# Target density for Pd3PtSi2Ge2 (Pm): search over the share of Pd replaced by Ir

The density of Pd3PtSi2Ge2 (Pm) is to be brought to 9.1 g/cm³, within 0.2 g/cm³, by choice of the share of Pd replaced by Ir. Runs at several settings are calculated with PW91 in SIESTA 5.4.2. No settings other than 0, 33.3, 66.7 and 100 % are accessible for the runs.

A starting run at 66.7 % yields 11.7 g/cm³.

The value is too high. Since the direction is not yet known, 33.3 % is tried next, and 10.4 g/cm³ is obtained.

The value moved toward the target without reaching it. Going further, to 0 %, gives 9.2 g/cm³.

The target of 9.1 g/cm³ is reached within the tolerance. No further settings were tried.

All runs described above are listed in the table below, in the order in which they were carried out.

| share replaced (%) | density (g/cm³) |
|---|---|
| 66.7 | 11.7 |
| 33.3 | 10.4 |
| 0 | 9.2 |